The aim is to find the biaxial strain in the (001) plane at which SrSnO3 (Imma) has an in-plane stress of 1.80 GPa, to within 0.40 GPa. Calculations use MACE-MPA-0+D3(BJ) in MACE. We can run the calculation at -1.5, -0.75, +0.75 and +1.5 %, but not at any other setting.

We start at −1.5 % and obtain −4.13 GPa.

Setting +0.75 % is tried next and gives 1.89 GPa. The choice follows from the last result being too low, since more stretching needs more tensile stress.

This is within the tolerance, so the search stops here.